## Mg3CoF8 (C2/m): the share of Mg replaced by Zn needed for a target lattice parameter a

For Mg3CoF8 (C2/m), the share of Mg replaced by Zn is sought that brings the lattice parameter a to 9.32 Å, within 0.01 Å, using PBEsol calculations in Quantum ESPRESSO. No setting other than 0, 33.3, 66.7 and 100 % can be run.

At 0 %, the first run yields 9.29 Å.
Since the first run sat at the edge of the available settings and fell short of the target, the search can move in one direction only. 66.7 % comes next and yields 9.35 Å.
A straight line through the two latest results meets the target near 33 %, so the next run uses 33.3 % and gives 9.32 Å.
This is within the tolerance, so the search ends.